At which strain along [11-20] under uniaxial stress does the volume per atom of Mg2VBO6 (R3) reach 9.354 Å³, within 0.010 Å³? Calculations with PET-MAD-S 1.6 in UPET 0.3.1 answer this. Only the values -4.5, -3, -1.5 and 0 % can be sampled in the calculations.

We start at 0 %. The result is 9.501 Å³.

The value is too high at this point. We moved to −3 %, since stretching a crystal usually gives it more volume. The new value is 9.358 Å³.

This is within the tolerance of the target. The search ends here.